We want the volume per atom of CdCu2 (P6_3/mmc) to come to 15.961 Å³, within 0.400 Å³, and ask which share of Cu replaced by Ag achieves this. The answer comes from PBE+D4 calculations in CP2K 2026.2. We can carry out runs at 0, 12.5, 50, 87.5 and 100 % and at no other settings.

At 12.5 %, the starting point, the result is 15.097 Å³.

The value is too low, but from one run we cannot tell the direction. So we try 50 %, which gives 16.875 Å³.

The target of 15.961 Å³ lies between the results for 12.5 % and 50 %, two neighbouring settings, but neither result is within the tolerance. The closer of the two is 12.5 %, with 15.097 Å³. A straight line between the two results reaches the target at about 31 %.